NaBr (rock salt): density against pressure

Target: density of NaBr (rock salt) at 3.2 g/cm³ ± 0.1 g/cm³. Variable: pressure. Method PBE, program unnamed. Runs are available only at -2, -1, 0, 1.8, 4.2, 9, 18, 45 and 60 GPa.

The first calculation, at 1.8 GPa, gives 3.4 g/cm³. Value so far is too high. Since pressure raises the density, the next setting is −2 GPa, which gives 2.7 g/cm³. Estimate by straight line: 0.7 GPa. Next run at 0 GPa: 3.1 g/cm³. This is within the tolerance around the target of 3.2 g/cm³, so the search ends here after three runs.